The goal is a volume per atom of 10.53 Å³, within 0.80 Å³. The candidates are 11 crystals of space group P-4m2. We calculate them one after the other with MACE-MPA-0, using MACE.

The table below lists the known mean atomic mass of each candidate.

```
candidate   mean atomic mass (u)
Ta2GaAg5                  121.37
LiTlSnSb2                 114.71
Zr3HfO8                    48.35
Hg2TeS                    140.21
CsZrAuN2                   89.82
Hf3VO8                     59.53
Co3Cu3Sb2                  76.37
TiAl2Co2W                  67.26
GaAu2Sn2Sb                137.14
AlInSbP                    73.63
RbVCuN2                    45.59
```

For crystals of space group P-4m2, earlier results show that a higher mean atomic mass mostly goes with a larger volume per atom. We use this to pick the next candidate.

The first candidate is TiAl2Co2W. The calculation gives 13.43 Å³.

The value is above the target. So the next crystal should have a lower mean atomic mass. Hf3VO8 has 59.53 u, and it gives 10.88 Å³.

This is the crystal we were looking for.